### The volume per atom of B6PN5 (Cm) as a function of the biaxial strain in the (001) plane

To determine the biaxial strain in the (001) plane at which B6PN5 (Cm) attains a volume per atom of 7.15 Å³, within 0.03 Å³, a series of PBE calculations was carried out in VASP. Only the settings -2.4, -1.2, 0, +1.2 and +2.4 % can be examined, as the runs are restricted to these values.

The first calculation, at 0 %, gives 6.88 Å³. Because stretching a crystal usually gives it more volume, a result that is too low points to the side of the range where +1.2 % lies, and the run at that setting gave 7.02 Å³. Drawing a straight line through the last two points suggests a setting of about +2.3 %. The calculation at +2.4 %, the nearest possible value, gives 7.15 Å³. This lies within the tolerance, and the search ended there.